## ZnCN2 (I-42d): finding the share of N replaced by P that gives the wanted density

Question: at which share of N replaced by P does the density of ZnCN2 (I-42d) reach 3.36 g/cm³, within 0.05 g/cm³? Calculations with PBEsol in VASP are used to find out. Runs can be done only at 0, 12.5, 50 and 100 %.

At 100 % the result is 2.45 g/cm³. With the first run at the end of the range and the result too low, the search can only go one way. 50 % comes next and gives 2.84 g/cm³. Moving further in the same direction, to 12.5 %, gives 3.23 g/cm³. Drawing a straight line through the two latest results points to roughly 0 %. At 0 %, the nearest setting, the value is 3.36 g/cm³. Close enough to 3.36 g/cm³. Stopped after four runs.